Tuning the density of BP (zinc blende) through the share of P replaced by As

The question was at which share of P replaced by As the density of BP (zinc blende) reached 4.84 g/cm³, within 0.10 g/cm³. We answered it with GFN1-xTB calculations in tblite. The available settings were 0, 25, 50, 75 and 100 %. No others could be used.

The first run was at 25 %. It gave 3.58 g/cm³.

That was too low. One run did not show which way to go, so we tried 0 %. It gave 2.90 g/cm³.

Fitting a straight line to the last two points gave about 71 %. At 75 %, the nearest available setting, the value was 4.85 g/cm³.

The result was close enough to the target of 4.84 g/cm³. The search ended after three runs.